### Finding the pressure that sets the volume per atom of InN (zinc blende)

At which pressure does the volume per atom of InN (zinc blende) reach 14.69 Å³, within 0.08 Å³? vdW-DF-C09 calculations in SIESTA 5.4.2 are used to find out. Runs are available only at 0, 5, 10 and 15 GPa.

At 0 GPa, the starting point, the result is 15.93 Å³.

The current value is too high, and pressure lowers the volume per atom. This points to 10 GPa as the next setting. It gives 14.87 Å³.

The last step went the right way but not far enough, so the next run is at 15 GPa. It gives 14.45 Å³.

No setting meets the target. The neighbours 10 GPa and 15 GPa bracket 14.69 Å³ without either falling within the tolerance. 10 GPa comes closest, at 14.87 Å³, and linear interpolation places the target near 12.1 GPa.

The following table gives every run in the sequence in which it was carried out.

\begin{tabular}{lr}
\hline
pressure (GPa) & volume per atom (Å³) \\
\hline
0 & 15.93 \\
10 & 14.87 \\
15 & 14.45 \\
\hline
\end{tabular}